# Matching a target change in volume per atom across point defects in crystals that contain indium

We search 14 point defects in crystals that contain indium for one with a change in volume per atom of 1.6 %, within 0.1 %, and calculate each candidate in turn with GFN1-xTB in tblite.

Earlier calculations give the distance to the site's neighbours for every candidate, as the following table shows.

```
candidate	crystal structure	defect	mean distance to neighbours (Å)
InAs	zinc blende	6.25% Pb	2.698
GaInAsP	P3m1	25% Hg	2.585
Ga5InBAs7	R3m	20% Be	2.304
AlInAs2	R3m	25% Cd	2.717
In5AsP4	R3m	S-doped, cell of 30 atoms	2.610
Al2In3AsP4	Cm	Hg-doped, cell of 30 atoms	2.614
AlGa2In3P6	P3m1	Si-doped, cell of 36 atoms	2.298
Al2InAsP2	P3m1	Mg-doped, cell of 24 atoms	2.483
Ga3InP4	R3m	Cd-doped, +3% biaxial strain in the (0001) plane, cell of 32 atoms	2.605
InMo6Se8	R-3	S-doped, cell of 30 atoms	2.494
Al4In3As3P4	R3m	Se-doped, cell of 42 atoms	2.485
AlIn5P6	P-4m2	Zn-doped, cell of 48 atoms	2.544
GaIn4AsP4	R3m	Se-doped, cell of 30 atoms	2.673
In4As3P	Pmm2	S-doped, cell of 32 atoms	2.603
```

Earlier results for point defects in crystals that contain indium suggest a rule of thumb. If the distance to the site's neighbours is larger, the change in volume per atom is mostly larger as well, and this steers the search.

Our first calculation, for Mg-doped Al2InAsP2, yields -0.9 %. The result is too low. Next comes Se-doped GaIn4AsP4, whose distance to the site's neighbours is larger at 2.673 Å, and it yields 1.4 %. A straight line through the last two results puts the target at a distance to the site's neighbours of about 2.690 Å. Of the crystals left, InAs with 6.25% Pb comes nearest, with 2.698 Å. It gives 1.6 %. So this crystal is the one we look for, found after three runs.